For LaGa2Ni (Cmmm), the task is to tune the pressure until the mean nearest-neighbour distance is 2.5808 Å to within 0.0040 Å. The calculations were done with PBEsol in VASP. For reference, the setup only allows runs at 0, 3, 6 and 12 GPa.

At 0 GPa, the first calculation comes out at 2.6058 Å. As the value is too high and pressure usually brings the atoms closer together, the search shifts to 3 GPa. That run gave 2.5817 Å. That's within the tolerance, so the search is done.